# Adjustment of thickness of a film with (110) faces toward a set ionisation energy for LiZnP (half-Heusler)

At which thickness of a film with (110) faces does the ionisation energy of LiZnP (half-Heusler) come to 5.010 eV, within 0.002 eV? This was answered with PBE0@PBE calculations in GPAW. All structures were taken from prior relaxations with PBE. Runs were possible only at 6.1, 10.2, 14.2 and 18.3 Å.

At 14.2 Å, the first run gave 5.014 eV. Since the result was too high and the direction was not yet known, a run at 10.2 Å was added. It returned 5.039 eV. Since the last step had moved away from the target, 18.3 Å was tried next, on the opposite side. It returned 5.010 eV. This was within the tolerance, and the search for 5.010 eV ended after three runs.